**Adjusting pressure to reach a given lattice parameter c in NaScHf2O6 (Pmm2)**

This search finds the pressure for which NaScHf2O6 (Pmm2) reaches a lattice parameter c of 4.111 Å, with a tolerance of 0.002 Å. Runs use PET-MAD-S 1.6 in UPET. Only the following settings are available for runs: 0, 1.5, 3 and 4.5 GPa.

The search begins at 0 GPa, with a result of 4.137 Å.

The current value is too high, and pressure usually shortens the lattice parameters. The search therefore moves to 3 GPa. The result there is 4.110 Å. This is close enough to 4.111 Å. The search is complete.